Task: find the share of As replaced by P at which the volume per atom of GaAlAs2 (P-4m2) reaches 22.665 Å³, within 0.070 Å³. We answer this with GFN1-xTB calculations in tblite. You can run the calculation at 0, 25, 50 and 75 %, but at no other setting.

Run 1 is at 25 %. We get 22.474 Å³.

The value is too low. We do not yet know the direction. A second run at 50 % gives 22.198 Å³.

A straight line through the last two runs reaches the target at about 8 %. The nearest available setting is 0 %. It gives 22.801 Å³.

The search ends without a match. The results for 0 % and 25 % enclose 22.665 Å³, but both miss the tolerance. We report 0 %, which gives 22.801 Å³. A straight line between the two points gives roughly 10 %.

Here are all the runs, listed in the order in which they were done.

```
share replaced (%),volume per atom (Å³)
25,22.474
50,22.198
0,22.801
```